Target density of K2SnBr6 (P4/mnc): scan in biaxial strain in the (001) plane

This section finds the biaxial strain in the (001) plane giving K2SnBr6 (P4/mnc) a density of 3.38 g/cm³, within 0.01 g/cm³, using MACE-MPA-0 calculations in MACE 0.3.16. The data set contains runs at -2.4, -1.2, 0, +1.2 and +2.4 % and at no other settings.

Starting value: 3.32 g/cm³ at +2.4 %. Value so far: too low. Physically, stretching a crystal usually lowers its density. The search therefore moves to +1.2 %, with the result 3.38 g/cm³. That lies within the tolerance, so no further runs are made.